We searched 16 crystals that contain phosphorus for an effective hole mass of 1.11 mₑ within 0.08 mₑ, running PBEsol in VASP 6.6.1 on one candidate at a time. The band gap of each candidate was known from earlier calculations:

```json
[
  {"candidate": "Pb2P2S7", "structure": "C2", "band gap (eV)": 1.598},
  {"candidate": "Al5GaAsPN4", "structure": "P3", "band gap (eV)": 0.550},
  {"candidate": "Al3AsP2", "structure": "C222", "band gap (eV)": 1.213},
  {"candidate": "In6AsP5", "structure": "C222", "band gap (eV)": 0.407},
  {"candidate": "MgGeAsP", "structure": "I2_12_12_1", "band gap (eV)": 1.157},
  {"candidate": "GaP", "structure": "zinc blende", "band gap (eV)": 1.454},
  {"candidate": "Al5AsP4", "structure": "R3m", "band gap (eV)": 1.167},
  {"candidate": "Li4Zn4Sb3P", "structure": "P-43m", "band gap (eV)": 0.411},
  {"candidate": "AlIn3AsP3", "structure": "P3m1", "band gap (eV)": 0.573},
  {"candidate": "HfRhP", "structure": "half-Heusler", "band gap (eV)": 1.009},
  {"candidate": "YAl3P4", "structure": "Cm", "band gap (eV)": 1.460},
  {"candidate": "LiMgP", "structure": "Pnma", "band gap (eV)": 1.407},
  {"candidate": "Al4AsP3", "structure": "I-42m", "band gap (eV)": 1.275},
  {"candidate": "Al2Ga4AsP5", "structure": "Pmm2", "band gap (eV)": 1.330},
  {"candidate": "ScAlP2", "structure": "P3m1", "band gap (eV)": 1.563},
  {"candidate": "Li2TaPO6", "structure": "R3", "band gap (eV)": 3.667}
]
```

For crystals that contain phosphorus, a larger band gap had mostly come with a larger effective hole mass in earlier results, so the search followed that trend.

The effective hole mass of Li2TaPO6, the first candidate, was 2.26 mₑ. To bring the value down, we picked ScAlP2, with a smaller band gap of 1.563 eV, and obtained 2.23 mₑ. The result was above the target, so In6AsP5 came next, at a smaller band gap of 0.407 eV. It gave 0.08 mₑ. Following a straight line through the last two points to a band gap of about 0.961 eV, we chose HfRhP (1.009 eV). The result was 0.32 mₑ. Too low: the next choice was GaP, whose band gap was larger at 1.454 eV. The result was 0.21 mₑ. The result for GaP moved away from the target, against the rule of thumb, so the band gap was not all that counted. The search went on. Since the result was too low, we chose YAl3P4, with a larger band gap of 1.460 eV. It gave 1.08 mₑ. With this result the crystal was identified, and the search was complete.